### Looking through crystals that contain selenium for a given density

We look among 11 crystals that contain selenium for one with a density of 5.647 g/cm³, within 0.100 g/cm³. The density is calculated with PET-OMat-S in UPET 0.3.1, one candidate after another.

The known values of the mean atomic mass for all candidates are collected in the table below.

```
candidate    structure  mean atomic mass (u)
YHSe             P-6m2                    56
MnSe         rock salt                    67
Cd4Hg4Te7Se       P3m1                   139
MoSe2O9          P-3m1                    33
InAgSe2         P4/mmm                    95
Zn4Be2Se3S3         Cm                    51
Mg3PbSe2S2        Cmmm                    63
Hg4SeS3           Pmm2                   122
AlGaSe3             Cc                    67
Cd5Te3Se2        I-4m2                   110
NaBiSe2           R-3m                    97
```

Earlier results for crystals that contain selenium show that those with a higher mean atomic mass mostly have a higher density. We use this to guide the choice among the candidates.

1. We begin with Hg4SeS3, whose density comes out at 7.272 g/cm³.
2. Too high. Following the rule of thumb, we move to a lower mean atomic mass and calculate MnSe (67 u), which gives 5.578 g/cm³.

This crystal therefore meets the target of 5.647 g/cm³ within the tolerance, and the search ends after two runs.